This section looks for the pressure that brings the mean nearest-neighbour distance of CdS (P6_3mc) to 2.5199 Å within 0.0010 Å. Each run is a Stillinger-Weber calculation in LAMMPS. Runs can only be done at the following settings: 0, 0.5, 1 and 1.5 GPa.

Starting at 0 GPa, we obtain 2.5261 Å. The result so far is too high. Since pressure usually brings the atoms closer together, the next run uses 1 GPa, which gives 2.5128 Å. From the last two runs, a linear estimate puts the target at roughly 0.47 GPa. We run at 0.5 GPa, as close as we can get, and obtain 2.5194 Å. The result lies within the tolerance, which completes the search.